**A search of crystals that contain zirconium for a specified band gap**

The task was to identify which of 10 crystals that contain zirconium has a band gap of 2.21 eV within 0.09 eV. The band gap was computed successively for individual candidates with r2SCAN in VASP. All structures used here were relaxed beforehand with PBEsol. For all candidates, the mean atomic mass is known in advance, as listed below.

| candidate | mean atomic mass (u) |
|---|---|
| ZrSiC2 (P6_3mc) | 35.83 |
| ZrHfNi4Si4 (Cmmm) | 61.68 |
| ZrHfGe2O8 (Amm2) | 45.25 |
| Zr2Ta2Si3Ge (Pm) | 87.65 |
| Ca2ZrTiO6 (Fm-3m) | 31.52 |
| ZrHf2NbO8 (Amm2) | 55.76 |
| Zr3Si3N8 (Pm) | 33.57 |
| Ca2ZrSnS6 (P2_1/c) | 48.25 |
| Zr2PbO3 (P-6m2) | 72.94 |
| Zr2HfGeO8 (Pmmm) | 46.80 |

For crystals that contain zirconium, earlier results indicate that the band gap is mostly smaller where the mean atomic mass is higher. The search made use of this relation.

1. The first candidate, Zr2PbO3, gives a band gap of 0.00 eV.
2. The value lies below the target. The next candidate, ZrSiC2, has a lower mean atomic mass of 35.83 u and gives 1.11 eV.
3. As the result falls short of the target, we turned to a crystal with a lower mean atomic mass, namely Ca2ZrTiO6 (31.52 u), which yields 2.99 eV.
4. Linear estimation from the two most recent results points to a mean atomic mass of about 33.31 u. Among the remaining crystals, Zr3Si3N8, with 33.57 u, is closest and gave 2.27 eV.

As this value matches the target within the tolerance, the search ends with this crystal, after four runs in total.